**Matching a desired minimum direct gap across crystals that contain germanium**

Calculations with GPAW at the PBEsol level were carried out candidate by candidate to find which of 12 crystals that contain germanium has a minimum direct gap of 2.964 eV within 0.100 eV. The crystal structures used in these calculations had previously been relaxed at the r2SCAN level. The following table lists the mean atomic mass, already known, for each of the candidates.

| candidate | mean atomic mass (u) |
|---|---|
| Mg3ZnSi2Ge2O12 (P1) | 27 |
| MgGeO3 (Cmcm) | 29 |
| BeGeAs2 (I-42d) | 58 |
| GeN2 (Pa-3) | 34 |
| GeSnO4 (Pnc2) | 43 |
| SiGe3 (P-4m2) | 61 |
| Sc3Ge2BiTe8 (Pm) | 108 |
| Si5GeSn2 (Cmm2) | 56 |
| GePbSb2TeSe4 (Cm) | 107 |
| ZrTi2GeO8 (I-42m) | 32 |
| HgGeS (P3m1) | 102 |
| Ge2Se3S (C2) | 69 |

In earlier results for crystals that contain germanium, crystals with a higher mean atomic mass mostly had a smaller minimum direct gap, which guides the selection here.

1. The first candidate is Mg3ZnSi2Ge2O12, with a calculated minimum direct gap of 3.223 eV.
2. With the result above the target, we turned to GeN2, whose mean atomic mass of 34 u is higher, and found 2.941 eV.

As this value agrees with 2.964 eV within the tolerance, this is the crystal sought, and the search ends here.